Screening films that contain arsenic by ionisation energy

Our goal is an ionisation energy of 5.14 eV, within 0.02 eV, among 12 films that contain arsenic. We compute the ionisation energy of one candidate after another with LDA in CP2K. PBEsol supplies the relaxed structures on which these calculations rest.

The table lists the band gap of every candidate, taken from earlier calculations.

| candidate | crystal structure | film | band gap (eV) |
|---|---|---|---|
| AlGa3As3P(11-20) | R3m | 4.0 Å | 1.6 |
| Ga2InAsP2(010) | Imm2 | 12.0 Å | 0.5 |
| Al2GaIn3As3P3(010) | Cm | 18.4 Å | 1.0 |
| AlGaInAs3(010) | Imm2 | 6.2 Å | 0.2 |
| Ga2In2SbAs3(11-20) | R3m | 10.6 Å | 0.6 |
| Ga5As2P3(11-20) | R3m | 5.9 Å | 0.2 |
| AgAsPI(110) | Pmm2 | 5.5 Å | 0.3 |
| Al3In2As5(11-20) | R3m | 6.2 Å | 0.4 |
| AlInSbAs(11-20) | P3m1 | 6.5 Å | 0.7 |
| Al2Ga2AsP2Cl3(100) | – | 10 Å, As at the surface | 1.2 |
| GaAs(10-10) | wurtzite | 3.5 Å | 1.7 |
| Al4Sb3As(010) | Cm | 8.6 Å | 0.8 |

Earlier results for films that contain arsenic show that those with a larger band gap mostly have a higher ionisation energy. We use this to guide the choice. We begin the search with Al2GaIn3As3P3(010) and obtain 5.29 eV. We need a lower value, so we choose Ga2In2SbAs3(11-20), with a smaller band gap of 0.6 eV. Its result is 4.88 eV. The last two results, on a straight line, place the target at a band gap near 0.9 eV. Al4Sb3As(010) lies closest with 0.8 eV and gives 5.13 eV. This is the crystal we are looking for, so the search stops here.